The task is to pick, from 9 crystals of three elements, a crystal whose density is 10.4 g/cm³, within 0.3 g/cm³. The density is computed with PBE in VASP 6.6.1, one candidate after another. For each candidate, the known mean atomic mass is given in the following table.

| candidate | structure | mean atomic mass (u) |
|---|---|---|
| Al4B3Sb | P-3m1 | 32.76 |
| KPrBr4 | P4/mmm | 83.27 |
| TaWI | P4/mmm | 163.90 |
| InHgSe | Cmmm | 131.46 |
| Bi2Te2O | P2_1 | 137.83 |
| Hf2WS2 | P-4m2 | 120.99 |
| Co2RuSi3 | P4/mmm | 50.53 |
| B3AsN2 | I-4m2 | 22.56 |
| MgSi3N2 | R-3m | 22.76 |

To choose the next candidate, it helps that for crystals of three elements a higher mean atomic mass has mostly gone with a higher density in earlier results.

1. Starting with Al4B3Sb, the calculated density is 3.9 g/cm³.
2. That is too low, so the next candidate should have a higher mean atomic mass: TaWI, with 163.90 u. It gives 10.5 g/cm³.

So this is the one, and the search ends after two runs.